The search covers 11 crystals of space group Pmm2. Mean nearest-neighbour distance is calculated successively with PBE in Quantum ESPRESSO until a value within 0.0300 Å of 2.1491 Å is found.

The following table lists the known mean atomic mass of each candidate.

```
candidate    mean atomic mass (u)
RbCd3HgAs3                  106.0
TaNbIrRu5                   121.4
NiAgMo2                      89.6
Ta3AlCN3                     78.0
AlGaSbP                      62.4
Fe3CoNi5Pt3                  92.1
Hf3SnO8                      65.2
ZrHfTiSiO8                   39.5
AuSn2BiO6                    73.9
Ba2CdGeO5                    60.0
CoRh2Ir                     114.2
```

The choice of the next candidate follows a trend seen in earlier results for crystals of space group Pmm2: a higher mean atomic mass mostly comes with a larger mean nearest-neighbour distance. For CoRh2Ir, the first candidate, the calculation gives 2.6577 Å. This is too high, so a crystal with a lower mean atomic mass is next: Ta3AlCN3, with 78.0 u. It gives 2.1312 Å. Search complete: this crystal meets 2.1491 Å.